The aim is to determine at which pressure the lattice parameter b of NaIn2AgS4 (C2/m) reaches 3.744 Å, within 0.003 Å. This is addressed with calculations at the PBEsol level in Quantum ESPRESSO. Calculations are available only at 0, 1, 2 and 3 GPa.

A first calculation at 3 GPa yields 3.709 Å.

So far the result is too low. It is known that pressure usually shortens the lattice parameters. The search therefore moves to 1 GPa, and the result there is 3.744 Å. This lies within the tolerance, and no further runs are required.